### Searching crystals of two elements for a chosen minimum direct gap

Among 12 crystals of two elements, one with a minimum direct gap of 6.824 eV, within 0.300 eV, is wanted. The calculations are done with DSH in VASP, candidate by candidate. For the structure relaxation, HSE06 was used, which is not the method behind the values shown here.

For every candidate, the mean atomic mass is already known. It is given in the following table.

```
candidate,structure,mean atomic mass (u)
ZrO2,P4_2/nmc,41.1
CdTe,wurtzite,120.0
SiC,zinc blende,20.0
SiO2,P6_3/mmc,20.0
MgTe,P4_2/mnm,76.0
MgS,P4_2/mnm,28.2
In2O3,R-3c,55.5
ZnS,P6_3mc,48.7
MgSe,P4_2/mnm,51.6
SiC,P3m1,20.0
AlSb,zinc blende,74.4
SiO2,C222_1,20.0
```

In earlier results for crystals of two elements, the mean atomic mass and the minimum direct gap mostly move in opposite directions, so a higher mean atomic mass points to a smaller minimum direct gap. This guides the choice. First, we calculate SiO2 (P6_3/mmc). The result is 10.559 eV. That is too high. Moving to a higher mean atomic mass, we take In2O3, whose mean atomic mass is 55.5 u. Its result is 3.533 eV. Drawing a straight line through the previous two points, the target should be near a mean atomic mass of 38.9 u. The nearest remaining candidate is ZrO2, at 41.1 u, which gives 6.655 eV. With a result this close to 6.824 eV, this crystal is the answer, found after three runs.